### Which of the crystals of space group Pmmm has the maximum atomic spin moment we want

We have 10 crystals of space group Pmmm and want the one whose maximum atomic spin moment is 3.151 μB, within 0.070 μB. Each candidate gets its own r2SCAN+rVV10 calculation in VASP, one after another. The geometries used here come from an earlier relaxation with PBEsol. Each candidate's density of states near the Fermi level is already known from earlier calculations, and the table below lists them:

```
candidate	DOS within 0.2 eV of the Fermi level (states/eV per atom)
FeNi2Pt	0.77
SrCaCr2O5	0.54
Co3Ni2IrRu2	0.88
CoNi2Pt	0.95
CoNiRu2	1.08
Fe2PdPt	0.59
AlFePtRh	0.61
Fe2CoNi	0.79
AlCo2Ni	0.80
Mn2AlCu	0.61
```

Earlier results for crystals of space group Pmmm show that a higher density of states near the Fermi level mostly goes with a smaller maximum atomic spin moment, and we use that to pick the next candidate. Our first pick is Fe2CoNi. It comes out at 2.791 μB. We're below the target, so we pick FeNi2Pt, whose density of states near the Fermi level of 0.77 states/eV per atom is lower. That gives 3.138 μB. That settles it: this crystal is the one we were looking for.